Using VASP with r2SCAN, electron affinity is calculated candidate by candidate to find which of 8 single layers reaches 4.013 eV within 0.010 eV. Prior to these calculations, the geometries were relaxed using LDA. For each candidate, the band gap from earlier calculations is shown below.

```
candidate    band gap (eV)
Sb2TeS2               0.89
MnSnP2Se4S2           1.25
MnSnP2Se6             1.15
Sb2Se3                1.03
Sb2S3                 1.41
MnSnP2Se5S            1.18
MnSnP2S6              1.48
Sb2Te2S               0.75
```

The choice of candidates relies on a trend from earlier results for single layers: a larger band gap mostly goes with a smaller electron affinity. The first candidate, Sb2Te2S, gives an electron affinity of 4.156 eV. Next is Sb2Se3, whose band gap of 1.03 eV is larger. Its result is 4.214 eV. For Sb2Se3, the value departs from the target despite the guidance from band gap. Other factors evidently matter, and the search goes on. A larger band gap is needed, and Sb2S3 (1.41 eV) is calculated next, returning 4.024 eV. The linear estimate for band gap is about 1.43 eV. Of the remaining candidates, MnSnP2S6 (1.48 eV) is nearest and returns 4.016 eV. Matching the target of 4.013 eV, this crystal is the one sought, found after four runs.